Target: a pressure of −3.7 GPa for Sb (Pm-3m), tolerance 0.6 GPa. Variable: volume per atom. Calculations: BLYP in VASP. Calculations can be carried out for 28.543, 29.84, 31.138, 31.554 and 36.327 Å³ only, and at no other setting.

At 29.84 Å³, the first result is 5.4 GPa. The current value is too high. Since a smaller volume means a higher pressure, the next run uses 31.138 Å³. It gives 2.8 GPa.

Drawing a straight line through the last two points puts the target near 34.38 Å³. The run at 36.327 Å³, the closest available setting, gives −3.4 GPa. The result meets the target of −3.7 GPa within tolerance. The search ends after three runs.

All runs described above are listed below in the order in which they were made.

```
volume per atom (Å³),pressure (GPa)
29.84,5.4
31.138,2.8
36.327,-3.4
```